The question is simple to state: what biaxial strain in the (0001) plane gives Rh3Si2 (P-3m1) an in-plane stress of 3.4 GPa, to within 0.6 GPa? Calculations with r2SCAN in the unnamed plane-wave code provide the answer. The settings at which I am able to carry out runs are -2, -1, +1 and +2 %.

A run at +2 % comes first, and it yields 6.7 GPa. My result is too high at this point. Since more stretching needs more tensile stress, the next setting should be -1 %. It gives -3.2 GPa. A straight line through the last two runs reaches the target at about +1.0 %. The nearest setting available is +1 %, which gives 3.4 GPa. With this I have reached 3.4 GPa within the tolerance, after three runs in all.